Calculations with PBE, run in GPAW 26.7.0, can tell us at which share of Sr replaced by Mg the mean nearest-neighbour distance of Sr (hcp) comes to 4.126 Å, within a tolerance of 0.050 Å. Only the following settings can be computed: 0, 12.5, 50 and 75 %.

The first run, at 75 %, gives 3.300 Å. The first run already used a setting at one end of the available range, and its result came out too low. That leaves only settings on one side to try, so the next run uses 50 %. It gives 3.625 Å. A straight line through the last two runs reaches the target at about 11 %. The nearest available setting is 12.5 %, which gives 4.099 Å. With this, the target of 4.126 Å is met within the tolerance, and no further runs are needed.